The task is to pick from 11 crystals that contain molybdenum one whose formation energy is 0.3910 eV/atom, to within 0.0200 eV/atom. I run optB88-vdW calculations in CP2K for one candidate after another.

Known in advance is the mean atomic mass of each candidate, as follows.

| candidate | mean atomic mass (u) |
|---|---|
| TiMo (Cmmm) | 72 |
| MoSn2Se3S3 (Cm) | 74 |
| Mo2SeS3 (P-6m2) | 61 |
| MoSnS4 (Cm) | 57 |
| NbWMo6 (Pmmm) | 107 |
| W3MoSi7Ge (Pmm2) | 76 |
| WMo3Te8 (Imm2) | 124 |
| W3Mo4 (R-3m) | 134 |
| Ti2Mo2Si5Ge3 (Amm2) | 54 |
| WMoSe4 (P-6m2) | 99 |
| Mo2Te3Se (P2_1/m) | 109 |

Among crystals that contain molybdenum, a higher mean atomic mass has mostly gone with a higher formation energy in earlier results, and this guides my choice.

I begin with TiMo and get a formation energy of -0.1086 eV/atom. Since that falls short, I pick NbWMo6, with the higher mean atomic mass of 107 u. Its result is -0.0475 eV/atom. The result is below the target. Next I try W3Mo4, whose mean atomic mass is higher (134 u), and obtain 0.3781 eV/atom. This crystal is the answer, and I need no further candidates.